The question is which biaxial strain in the (111) plane brings the volume per atom of BP (zinc blende) to 11.14 Å³, within 0.05 Å³. Calculations with PBEsol in Quantum ESPRESSO 7.5 answer it. Runs are possible only at -3.6, -2.4, -1.2 and 0 %.

The search starts at 0 %. The result is 11.53 Å³. So far the result is too high. Since stretching a crystal usually gives it more volume, the next setting is -1.2 %. It gave 11.28 Å³. A straight line through the last two results points to roughly -1.9 %. The next run uses -2.4 %, the nearest setting. It yields 11.04 Å³. No available setting hits 11.14 Å³ within the tolerance. The target lies between the results for -2.4 % and -1.2 %. The closest is -2.4 %, with 11.04 Å³. Interpolating linearly between -2.4 % and -1.2 % gives about -1.9 %.